The aim was to identify, among 12 crystals of two elements, a crystal whose effective hole mass is 1.3 mₑ to within 0.1 mₑ, with each candidate calculated in turn by LDA in GPAW. The crystal structures used in these calculations had previously been relaxed at the PBEsol level. The band gap of each candidate is known from earlier calculations and is listed in the following table.

```
candidate         band gap (eV)
SrSe (rock salt)          2.022
RbTe (Pbam)               0.784
Mg3P2 (P-3m1)             1.086
WS3 (Cmce)                0.652
WSe3 (P2_1/c)             0.328
CdSe (wurtzite)           0.409
GeO2 (R32)                3.238
Al2S3 (R3)                1.659
ZrO2 (Pca2_1)             3.804
AgCl (rock salt)          0.596
CeO2 (fluorite)           1.916
Si5Ge (P2/m)              0.449
```

The choice among the candidates is guided by earlier results for crystals of two elements, in which a larger band gap mostly came with a larger effective hole mass.

The first candidate is AgCl, with a calculated effective hole mass of 0.6 mₑ. The value lies below the target, and the next candidate, CeO2, has a larger band gap of 1.916 eV. It yields 1.3 mₑ. Since this lies within the tolerance, this crystal is the one that was looked for, and two runs were needed in all.